## Finding the strain along [010] under uniaxial stress that gives Cs2Pb2Br3Cl3 (Pmmm) a set volume per atom

Which strain along [010] under uniaxial stress gives Cs2Pb2Br3Cl3 (Pmmm) a volume per atom of 38.6 Å³, within 0.1 Å³? Each run is a PBEsol calculation in GPAW. The available settings are 0, +0.8, +1.6 and +2.4 %, and no runs can be made at other values.

Run 1 at 0 % yields 37.9 Å³. The last result is too low, and stretching a crystal usually gives it more volume. The next run therefore uses +0.8 % and gives 38.1 Å³. The last two points put the target near +2.80 % on a straight line. Run at +2.4 %, the nearest available, gives 38.6 Å³. This meets the target within the tolerance, and no further runs are needed.